## Matching a required change in volume per atom within point defects in crystals that contain sulfur

We search 11 point defects in crystals that contain sulfur for a change in volume per atom of 1.325 % within 0.200 %, running PBE+D3(BJ) in GPAW on one candidate after another.

For each candidate, the distance to the site's neighbours is known from earlier calculations and appears in the following table.

```
candidate  crystal structure                                                                defect  mean distance to neighbours (Å)
ZrSnSe3S                P3m1    Br-doped, −1% biaxial strain in the (0001) plane, cell of 24 atoms                           2.8032
WMoSe2S2                P3m1  Cl-doped, +1.5% biaxial strain in the (0001) plane, cell of 24 atoms                           2.5105
Al4SeS3                 P3m1                                            Pb-doped, cell of 32 atoms                           2.9231
W4TeS7                  P3m1                                                                25% Bi                           2.7012
W2SeS3                   R3m                                            Sb-doped, cell of 24 atoms                           2.7360
VMoS4                  P-6m2                                             P-doped, cell of 24 atoms                           2.4186
SnTeS                   P3m1                                                              8.33% Ga                           2.8599
WMo3Se2S6               Pmm2                                            Br-doped, cell of 24 atoms                           2.6069
HfTiS4                 P-3m1                                            Bi-doped, cell of 24 atoms                           2.9611
WMoTeS3                 P3m1                                            Ga-doped, cell of 36 atoms                           2.7153
HfSeS                   P3m1                                            Al-doped, cell of 24 atoms                           2.5196
```

For point defects in crystals that contain sulfur, earlier results link a larger distance to the site's neighbours to a larger change in volume per atom in most cases, and the search follows this trend.

First, Br-doped ZrSnSe3S yields 0.379 %. The value undershoots, so we select SnTeS with 8.33% Ga, whose distance to the site's neighbours of 2.8599 Å is larger. This gives 1.336 %. The result lies within the tolerance, so this is the crystal we look for, found after two runs.